### Locating the thickness of a film with (110) faces at which BeSnSb2 (I-42d) reached the desired mean nearest-neighbour distance

The search concerned BeSnSb2 (I-42d): at which thickness of a film with (110) faces would its mean nearest-neighbour distance be 2.5343 Å, within 0.0020 Å? It was carried out with r2SCAN in the unnamed code. Only the settings 6.4, 10.7, 14.9 and 19.2 Å were open to calculation.

The value obtained in the first run, at 14.9 Å, was 2.5389 Å.

As the result lay above the target and the direction was not yet known, a second run was made at 19.2 Å. This gave 2.5427 Å.

The previous step had been in the wrong direction. A run on the opposite side, at 10.7 Å, gave 2.5348 Å.

With this value inside the tolerance, the search was complete after three runs.